Question: at which biaxial strain in the (001) plane does the strain normal to the plane of SnTe (rock salt) reach -0.039 %, within 0.007 %? We answer it with calculations using WC in SIESTA 5.4.2. The available settings are -2, -1, +1 and +2 %. There are no runs at any other setting.

At -2 %, the result is 0.085 %. Current value: too high. The physics says that a crystal that is stretched in a plane usually gets thinner across it, so the next setting is +1 %, and it yields -0.037 %. That is close enough to -0.039 %, within the tolerance, so the search ends after two runs.